Determination of the share of Mg replaced by Zn that yields a target volume per atom in MgO (rock salt)

For MgO (rock salt), the share of Mg replaced by Zn is sought at which the volume per atom comes to 9.84 Å³, with a tolerance of 0.03 Å³. The runs are MACE-MPA-0+D3(BJ) calculations performed in MACE. Within the present scheme, calculations are possible exclusively at 0, 25, 50, 75 and 100 %.

The search begins at 0 %, where the value is 9.33 Å³. The search began at an extreme of the available settings. The value obtained there was too low, which leaves only settings on one side. Of these, 50 % is taken next and gives 9.68 Å³. The straight line through the two most recent results meets the target at roughly 73 %. At 75 %, the nearest setting that can be used, the calculation gives 9.83 Å³. This value meets the target of 9.84 Å³ within the tolerance, and no further run is needed.

The runs described above are listed below in the order in which they were performed.

| share replaced (%) | volume per atom (Å³) |
|---|---|
| 0 | 9.33 |
| 50 | 9.68 |
| 75 | 9.83 |